Among 17 tin-doped crystals, which one reaches a substitution energy of 4.8 eV within 0.2 eV? The substitution energy is calculated for a single candidate at a time, using PET-OMat-S in UPET. The following table summarises what earlier calculations tell us about the distance to the site's neighbours of each candidate.

```
candidate     crystal structure                                                              defect  mean distance to neighbours (Å)
Ga2InBiAs2                 P3m1                                          Sn-doped, cell of 24 atoms                            2.790
Al3SbAs2                  I-4m2                                          Sn-doped, cell of 30 atoms                            2.631
Ga7Sb6As                    R3m                                          Sn-doped, cell of 42 atoms                            2.638
Al5Ga2Sb2As5                R3m                                          Sn-doped, cell of 42 atoms                            2.746
CdGeP2                    I-42d                                          Sn-doped, cell of 32 atoms                            2.689
SiO2                   P4_32_12                                          Sn-doped, cell of 24 atoms                            1.944
SrAgBiSe3                P2_1/m                                          Sn-doped, cell of 24 atoms                            2.994
Zr2Hf2CN3                  R-3m                                          Sn-doped, cell of 32 atoms                            2.436
FeSb3                      Im-3                                          Sn-doped, cell of 32 atoms                            2.517
Zr2Ge2PCl                  P4mm                                          Sn-doped, cell of 24 atoms                            2.827
Ga2InBAs4                    Pm                                          Sn-doped, cell of 32 atoms                            2.705
WSiGe                      I4mm                                          Sn-doped, cell of 27 atoms                            2.758
Al4As3P                     R3m  Sn-doped, +3% biaxial strain in the (0001) plane, cell of 32 atoms                            2.626
LiNbO3                      R3c                                          Sn-doped, cell of 40 atoms                            2.413
ZrSi2Ge3N8                 Imm2                                          Sn-doped, cell of 28 atoms                            2.144
TaNbAl6                    C2/m                                          Sn-doped, cell of 24 atoms                            2.908
Mg4SiGeO8                  P3m1                                          Sn-doped, cell of 28 atoms                            2.425
```

Previous results for tin-doped crystals point to a simple trend, in which those with a larger distance to the site's neighbours mostly have a lower substitution energy. The choice of candidates follows this trend.

1. Starting with Sn-doped Al4As3P, we get 1.2 eV.
2. Too low, so we move to a smaller distance to the site's neighbours and try Sn-doped ZrSi2Ge3N8 (2.144 Å). Its result is 0.9 eV.
3. With Sn-doped ZrSi2Ge3N8, the result went away from the target, contrary to the rule of thumb. Clearly the distance to the site's neighbours is not the whole story, but we continue. To bring the result up, we choose Sn-doped SiO2, whose distance to the site's neighbours is smaller at 1.944 Å. The calculation gives 4.7 eV.

Its value matches the target of 4.8 eV within the tolerance, so this is the crystal the search was meant to find.